Which of 13 crystals of space group Pc has a band gap of 2.3 eV, within 0.1 eV? The band gap is calculated with rev-vdW-DF2 in VASP 6.6.1, one candidate at a time. Here are the formation energies of all candidates, taken from earlier calculations.

```
candidate	formation energy (eV/atom)
As4SeS	0.0415
SnPbCl2O2	-1.3394
GePbO2	-1.3384
GeSnSeS	-0.4203
Ge4TeSeS2	-0.2458
Pd2Se3S	-0.2789
As4SeO	-0.1242
PdPtSe2S2	-0.3031
Pd2TeSe3	-0.2681
SnSeS	-0.3255
Pd2SeS3	-0.3434
GeSeS	-0.3036
PdPtTeSe3	-0.2278
```

The choice is guided by a trend seen earlier for crystals of space group Pc. Those with a higher formation energy mostly show a smaller band gap.

First calculated: GePbO2, giving 1.6 eV. The result is too low. We move to a crystal with a lower formation energy, SnPbCl2O2 (-1.3394 eV/atom), which gives 2.2 eV. Since this lies within the tolerance, the search ends with this crystal.